The aim was a minimum direct gap of 2.547 eV for ScNbO4 (Pmn2_1), within 0.007 eV, by varying the strain along [001] under uniaxial stress. Calculations used PBEsol in Quantum ESPRESSO 7.5. Only -3, -2, -1 and 0 % are available as settings for the runs.

We started at 0 %. This gives 2.623 eV. Since the first run used an extreme setting and came out too high, the search could only continue in one direction. -2 % was next and gave 2.568 eV. A straight line through the last two runs reaches the target at about -2.8 %. The nearest available setting is -3 %, which gives 2.531 eV. The search ended without a setting that meets the tolerance. The results for the neighbouring settings -3 % and -2 % bracket the target of 2.547 eV, yet both miss it. -3 % comes closest, at 2.531 eV. A linear fit between the two points crosses the target at about -2.6 %.